This workflow looks for the share of Zn replaced by Cu that brings the longitudinal speed of sound of Zn4SiSn3P8 (C2) to 4.86 km/s, with a tolerance of 0.02 km/s. The calculations use PET-MAD-S 1.6 in UPET. Runs are available only at the following settings: 25, 50, 75 and 100 %.

A first run is made at 75 %. It gives 5.00 km/s. The value is too high. Since one run alone does not tell which direction lowers it, a second run follows at 50 %, giving 5.18 km/s. A straight line through the last two runs reaches the target at about 94 %. The nearest available setting is 100 %, which gives 4.87 km/s. That is close enough to the target of 4.86 km/s, and the search stops after three runs.